For SnGeSiC (P3m1) we search for the strain along [0001] under uniaxial stress that gives a mean nearest-neighbour distance of 2.1136 Å within 0.0008 Å. Each run is a PBEsol calculation in GPAW 26.7.0. The setup allows runs at 0, +1.2, +2.4 and +3.6 % and at nothing in between.

Starting point: 0 %, which gives 2.1028 Å. The value so far is too low. Since stretching a crystal usually moves its atoms apart, the next setting to try is +2.4 %, which gives 2.1141 Å. This is within the tolerance, and the search is complete after two runs.